Goal: find the strain along [111] under uniaxial stress at which ZrCu (CsCl type) has a volume per atom of 16.942 Å³ (±0.010 Å³). All runs used WC in SIESTA. Runs are only available at 0, +1.5, +3 and +4.5 %.

A first run at 0 % gives 16.776 Å³. The value is too low, and since stretching a crystal usually gives it more volume, the next run uses +1.5 %. It gives 16.867 Å³. A straight line through the last two runs reaches the target at about +2.7 %. The nearest available setting is +3 %, which gives 16.948 Å³. This is within the tolerance, and the search is done.